Here the question is which of 10 crystals of space group Pmma reaches a net spin moment per atom of 1.363 μB, within 0.050 μB. We answer it by calculating one candidate after another with PBEsol in GPAW.

The following table reports the density of states near the Fermi level of each candidate as known from earlier calculations.

| candidate | DOS within 0.2 eV of the Fermi level (states/eV per atom) |
|---|---|
| CoPd | 1.083 |
| MnCrTe2 | 0.659 |
| FeNi2Pt | 0.775 |
| Fe3Co | 0.663 |
| TiCu | 1.124 |
| Fe2CoNi | 1.115 |
| CoPt | 1.018 |
| MnCoTe2 | 0.865 |
| FeNi | 0.864 |
| FeCoNi2 | 0.717 |

Earlier results indicate that, within crystals of space group Pmma, the net spin moment per atom is mostly smaller where the density of states near the Fermi level is higher. This trend guides the selection.

The search starts with Fe3Co, whose net spin moment per atom comes out at 2.267 μB. The value lies above the target, and MnCoTe2, with a higher density of states near the Fermi level of 0.865 states/eV per atom, comes next. The calculation yields 0.589 μB. A straight line through the last two results puts the target at a density of states near the Fermi level of about 0.772 states/eV per atom. Of the candidates left, FeNi2Pt comes nearest with 0.775 states/eV per atom, and it gives 1.180 μB. From the last two results, a linear estimate places the target at a density of states near the Fermi level of about 0.747 states/eV per atom. We choose FeCoNi2, whose density of states near the Fermi level of 0.717 states/eV per atom is nearest, and obtain 1.349 μB. This crystal is the one the search looks for, so the search ends.